Search for the biaxial strain in the (100) plane that gives WMo3Se3S5 (Cm) the wanted mean nearest-neighbour distance

At which biaxial strain in the (100) plane does the mean nearest-neighbour distance of WMo3Se3S5 (Cm) reach 2.4246 Å, within 0.0010 Å? This was determined with PET-MAD-S 1.6+D3(BJ) calculations in UPET. At -1.5, -0.75, 0, +0.75 and +1.5 %, and at no other setting, runs could be performed.

At -0.75 %, the initial value is 2.4266 Å.

It is known that stretching a crystal usually moves its atoms apart. With the current value too high, -1.5 % is chosen next and yields 2.4211 Å.

No available setting meets the target. Between the neighbouring settings -1.5 % and -0.75 % the results bracket 2.4246 Å, but both lie outside the tolerance. Linear interpolation gives about -1.02 % for the target, and the closest result is that of -0.75 %, at 2.4266 Å.